**The electron affinity of films that contain tellurium and the selection of a candidate**

Among 8 films that contain tellurium, one was sought whose electron affinity came to 4.088 eV, to within 0.030 eV. The candidates were calculated one by one with PBE+D3, using CP2K 2026.2. Relaxation of the crystal structures had been carried out earlier, with PBEsol.

For each candidate, the band gap was available from previous calculations, as the table shows.

| candidate | crystal structure | film | band gap (eV) |
|---|---|---|---|
| Mg2Zn2TeSe3(11-20) | – | 8 Å, Te at the surface | 2.21 |
| ZnHg2Te2S(010) | Imm2 | 4.4 Å | 1.08 |
| Zn2Cd2TeSe3(010) | Cm | 6.3 Å | 1.86 |
| Zn3Cd2Te2S3(11-20) | R3m | 4.1 Å | 2.55 |
| Cd2TeSe(11-20) | R3m | 6.7 Å | 1.52 |
| HgTe(100) | zinc blende | 11.5 Å | 0.70 |
| Hg6Te5Se(010) | Cm | 6.8 Å | 0.78 |
| CdHgTeSe(11-20) | R3m | 6.7 Å | 1.14 |

Previous results had indicated that, among films that contain tellurium, a larger band gap usually meant a smaller electron affinity, and candidates were chosen with this in view.

1. The first candidate was Mg2Zn2TeSe3(11-20), whose electron affinity came out at 3.599 eV.
2. As the value was below the target, CdHgTeSe(11-20) was calculated next, having a smaller band gap, 1.14 eV. It gave 3.991 eV.
3. A straight line through the two most recent results met the target at a band gap of about 0.88 eV. Since Hg6Te5Se(010) came nearest with 0.78 eV, it was taken next and gave 4.070 eV.

This crystal matched the target, and the search was complete after three runs.